### Si5Ge3 (Amm2): finding the share of Ge replaced by C that gives the wanted lattice parameter b

I want to know at which share of Ge replaced by C the lattice parameter b of Si5Ge3 (Amm2) reaches 6.958 Å, within 0.060 Å. I answer this with PBEsol calculations in VASP. The available runs cover 0, 33.3, 66.7 and 100 % and nothing in between.

The first run, at 0 %, gives 7.796 Å.
My first run used a setting at one end of the available range, and the value came out too high. That left only the settings on one side. I ran 33.3 % next, and it gave 7.423 Å.
The linear estimate from the last two points is 75 %. I take 66.7 % as the nearest available setting. It gives 6.940 Å.
This lies close enough to the target of 6.958 Å, and I stopped after three runs.